## Adjusting biaxial strain in the (001) plane to reach a target volume per atom in Ga2O3 (C2/m)

Target for this search: a volume per atom of 10.68 Å³ for Ga2O3 (C2/m), within 0.03 Å³, set by choosing the biaxial strain in the (001) plane. The runs are done with PET-OMAD-S+D3(BJ) in UPET 0.3.1. For now, the runs are limited to the settings -2, -1, 0, +1 and +2 %.

The first run, at 0 %, gives 10.41 Å³.

At present the value is too low. Physics tells us that stretching a crystal usually gives it more volume, so +2 % comes next. Its result is 10.69 Å³.

That is close enough to 10.68 Å³, and the search stops after two runs.

An interpolation between the runs gives about +1.93 % for exactly 10.68 Å³.